### Finding a target volume per atom among crystals of space group Pmmm

Among 14 crystals of space group Pmmm, the search looks for one with a volume per atom of 11.15 Å³ (within 0.50 Å³). Each candidate is calculated separately with PBE in VASP 6.6.1. The search uses the mean atomic mass of each candidate, already known and given in this table.

```json
[
  {"candidate": "ZrTi3C4", "mean atomic mass (u)": 35},
  {"candidate": "GaP", "mean atomic mass (u)": 50},
  {"candidate": "ScAlN2", "mean atomic mass (u)": 25},
  {"candidate": "Si", "mean atomic mass (u)": 28},
  {"candidate": "GaN", "mean atomic mass (u)": 42},
  {"candidate": "HfC4", "mean atomic mass (u)": 45},
  {"candidate": "TiPdSe2", "mean atomic mass (u)": 78},
  {"candidate": "ZrB", "mean atomic mass (u)": 51},
  {"candidate": "Sn2Bi3O3", "mean atomic mass (u)": 114},
  {"candidate": "Ta5W", "mean atomic mass (u)": 181},
  {"candidate": "Zr3TiC4", "mean atomic mass (u)": 46},
  {"candidate": "TiMo3Ge8", "mean atomic mass (u)": 76},
  {"candidate": "GaAs", "mean atomic mass (u)": 72},
  {"candidate": "Ta2O5", "mean atomic mass (u)": 63}
]
```

For crystals of space group Pmmm, the mean atomic mass and the volume per atom have mostly risen together in earlier results. Those with a higher mean atomic mass tend to have a larger volume per atom, and this guides the choice.

1. First, Zr3TiC4 is calculated. Its volume per atom is 12.39 Å³.
2. That is above the target. The next candidate therefore has a lower mean atomic mass: GaN, at 42 u, which gives 12.19 Å³.
3. To bring the result down, the search picks a crystal with a lower mean atomic mass: ZrTi3C4 (35 u). It gives 10.95 Å³.

It matches the target of 11.15 Å³, so the search ends here.